Finding the biaxial strain in the (001) plane that gives Si8GeC7 (Pm) a chosen density

The density of Si8GeC7 (Pm) is to reach 3.507 g/cm³ within 0.006 g/cm³. The biaxial strain in the (001) plane needed is found by calculations with PET-OMAD-S in UPET. Of all settings, only -1, -0.5, 0, +0.5 and +1 % can be used for runs.

At 0 % the value is 3.478 g/cm³. −1 % comes next, because the value is too low and stretching a crystal usually lowers its density. It yields 3.536 g/cm³. A straight line through the last two runs reaches the target at about −0.50 %. The nearest available setting, −0.5 %, gives 3.506 g/cm³. The search is complete after three runs, as this result lies within tolerance.

Each run above, listed in sequence:

| strain (%) | density (g/cm³) |
|---|---|
| 0 | 3.478 |
| −1 | 3.536 |
| −0.5 | 3.506 |